### Which biaxial strain in the (100) plane gives V2O5 (P-1) the minimum direct gap we want

Here's the question. At what biaxial strain in the (100) plane does the minimum direct gap of V2O5 (P-1) reach 1.839 eV, within 0.020 eV? We answer it with PBE+D3(BJ) calculations in VASP 6.6.1. Runs are possible at 0, +1, +2 and +3 %. That's the full list.

Let's begin at 0 %. We get 1.918 eV. The first run used the extreme setting. Its value came out too high. That leaves one direction. We try +2 % and get 1.714 eV.

Put a straight line through those two points. The target sits at roughly +0.8 %. We run +1 %, the nearest setting, and get 1.828 eV. That is inside the tolerance. We end the search after three runs.